Here there are 9 crystals that contain palladium, and the goal is the one whose bulk modulus comes to 157 GPa, within 3 GPa. Each candidate is calculated separately with PET-OMat-S, using UPET.

The earlier calculations give us the volume per atom of every candidate, as the table shows:

| candidate | structure | volume per atom (Å³) |
|---|---|---|
| Ni2PdIrSi4 | Pm | 13.57 |
| PdPtSi4 | R-3m | 15.51 |
| AlNiPdBi | Pmn2_1 | 17.45 |
| Mn2CoNi12Pd | I4/mmm | 11.36 |
| Co3Ni2Pd2 | I4mm | 12.18 |
| NiPdSn2 | Pmc2_1 | 18.46 |
| PdPtSi2 | Pm | 15.21 |
| Fe2CoNiPd2 | Amm2 | 12.80 |
| PdIr4Si | P-6m2 | 14.46 |

So, going by earlier results for crystals that contain palladium, a larger volume per atom mostly means a lower bulk modulus, and that is how the candidate is chosen.

Our first pick is PdPtSi4. It comes out at 139 GPa. The value is too low. The next choice is therefore PdIr4Si, which has a smaller volume per atom of 14.46 Å³, and its result is 271 GPa. Drawing a straight line through the last two points, the target should sit near a volume per atom of 15.37 Å³. The closest remaining candidate is PdPtSi2, at 15.21 Å³, which gives 157 GPa. So this is the crystal we were looking for.